## Search over biaxial strain in the (001) plane for a chosen band gap of Sr2ZrHfO6 (P2_1/c)

The question here is which biaxial strain in the (001) plane brings the band gap of Sr2ZrHfO6 (P2_1/c) to 5.62 eV, within 0.02 eV. I ran HSE06@PBE in GPAW to find it. The crystal structures were relaxed beforehand with r2SCAN, not with the method used here. The available runs cover 0, +0.8, +1.6 and +2.4 % and nothing in between.

Starting at 0 %, I obtain 5.79 eV. My first run used a setting at one end of the available range, and the value came out too high. That left only the settings on one side. I ran +0.8 % next, and it gave 5.71 eV. By a linear estimate from the last two runs, the target lies near +1.70 %. I run the closest available setting, +1.6 %, and get 5.61 eV. This result meets the target within the tolerance, and three runs were enough.